This study searches for the pressure that brings the density of Mo (bcc) to 10.182 g/cm³, to within 0.008 g/cm³, using rev-vdW-DF2 calculations in CP2K 2026.2. Runs can be performed at 0, 1.5, 3 and 4.5 GPa, and at no settings in between.

We start at 0 GPa, where the calculation yields 10.126 g/cm³. At this point the result is too low. It is known that pressure raises the density. This points the search toward 1.5 GPa, where the value is 10.182 g/cm³. This is within the tolerance of the target, so the search ends here.